The goal is the strain along [001] under uniaxial stress at which CoRu7 (Amm2) has a volume per atom of 13.58 Å³, to within 0.01 Å³. Runs use GFN1-xTB in tblite. Runs are only possible at the settings -1, -0.5, 0, +0.5 and +1 %.

We start at 0 % and obtain 13.55 Å³. The current result is too low, and stretching a crystal usually gives it more volume. The search therefore moves to +0.5 % and obtains 13.59 Å³.

With this result inside the tolerance, the search is complete. The runs suggest, by interpolation, that exactly 13.58 Å³ lies at about +0.375 %.